## Finding a crystal with a chosen density among crystals that contain ruthenium

The task is to find, among 12 crystals that contain ruthenium, a crystal with a density of 8.6 g/cm³ give or take 0.5 g/cm³. We work through the candidates one by one, using PBEsol in VASP.

The table below lists the mean atomic mass of each candidate, which is already known.

```
candidate  structure  mean atomic mass (u)
IrRu         WC type                 146.6
RuB2            Pmmn                  40.9
RuW          WC type                 142.5
Al2Ru            P-1                  51.7
RuTc         WC type                  99.0
LaRuPO        P4/nmm                  71.7
RuMoP           Pnma                  76.0
RuS3          P2_1/m                  49.3
Al6Ru           Cmcm                  37.6
RuMo         WC type                  98.5
Li2RuN2        P-3m1                  28.6
Al2Ru       P6_3/mmc                  51.7
```

Earlier results for crystals that contain ruthenium show that those with a higher mean atomic mass mostly have a higher density as well. We use this to guide the choice among the candidates. The search opens with RuS3, whose calculated density is 4.7 g/cm³. That is too low, so next we take a crystal with a higher mean atomic mass: RuMo, whose mean atomic mass is 98.5 u. It gives 11.4 g/cm³. Joining the last two results with a straight line points to a mean atomic mass of about 77.9 u. Among the remaining crystals, RuMoP is closest with 76.0 u. It yields 9.5 g/cm³. Drawing a straight line through the last two results, we expect the target near a mean atomic mass of 65.3 u. The closest remaining candidate is LaRuPO, at 71.7 u, which gives 7.1 g/cm³. At this point the search has run out of candidates. Based on what we have computed and on the rule we followed, a crystal with a mean atomic mass between 71.7 u and 76.0 u is what we need, yet no untried candidate has one. Of everything computed in four runs, RuMoP came closest with 9.5 g/cm³.